## SnSe (rock salt): density as controlled by biaxial strain in the (001) plane

Target: a density of 5.86 g/cm³ ± 0.01 g/cm³ for SnSe (rock salt). The setting varied is biaxial strain in the (001) plane, and each run is an r2SCAN calculation in VASP 6.6.1. The available settings are limited to -0.8, 0, +0.8 and +1.6 %.

Run 1 is at 0 % and gives 6.03 g/cm³. The value so far is too high. Since stretching a crystal usually lowers its density, the next run used +1.6 %, which gave 5.86 g/cm³. The result falls within the tolerance, which completes the search.